## Finding the biaxial strain in the (11-20) plane that gives InGaZnO4 (R3m) a chosen strain normal to the plane

For InGaZnO4 (R3m), the strain normal to the plane depends on the biaxial strain in the (11-20) plane. We look for the setting that gives 2.548 %, within 0.400 %, using PBEsol in VASP. The choice is restricted. Runs are possible at -3, -1.5, +1.5 and +3 %, and not at values in between.

At -3 %, the starting point, the value comes out as 3.529 %. Here the result is too high. Since a crystal that is stretched in a plane usually gets thinner across it, we can tell where to look rather than guess. The next run uses -1.5 %, and it yields 1.675 %. The search ends without a match. The results for -3 % and -1.5 % bracket 2.548 %, yet neither falls within the tolerance. We keep -1.5 % as the closest, at 1.675 %. A linear estimate places the target near -2.2 %.